We want the transverse strain of InCuSe2 (I-42d) to come to -0.4 %, within 0.1 %, and ask which strain along [001] under uniaxial stress achieves this. The answer comes from PET-OMAD-S calculations in UPET. The choice is restricted to -2, -1, +1 and +2 %, since these are the only settings at which a run can be made.

The first run, at -2 %, gives 0.9 %.

So far the value is too high. Physics gives a clear hint here: a crystal that is stretched in one direction usually shrinks across it. Following that hint, we move to +1 % and obtain -0.4 %. The search is finished, since this value is close enough to -0.4 %. It took two runs.